Problem: at which pressure does the density of Co3IrSi3Ge (R3) reach 9.306 g/cm³, within 0.020 g/cm³? Calculations with PET-OMat-S in UPET 0.3.1 answer this. The calculations are restricted to the settings 0, 2.5, 5 and 7.5 GPa.

The first run, at 0 GPa, gives 9.093 g/cm³. The last result is too low, and pressure raises the density. Accordingly, 5 GPa is tried next. It yields 9.308 g/cm³. The deviation from the target 9.306 g/cm³ is within the tolerance. The search ends here. By interpolation between the runs, 9.306 g/cm³ lies at about 4.95 GPa.